Calculations with B1WC, carried out in VASP 6.6.1, are used to find the biaxial strain in the (010) plane that brings the band gap of Ge2TeSe (Pmn2_1) to 0.761 eV, within 0.030 eV. The geometries used here come from an earlier relaxation with r2SCAN+rVV10. Runs exist for -1.2, 0, +1.2 and +2.4 % only.

At 0 %, the starting point, the result is 1.006 eV. The result exceeds the target. To find the direction, a second run follows at -1.2 % and yields 0.764 eV. That result meets the target of 0.761 eV within the tolerance, so no further runs are needed.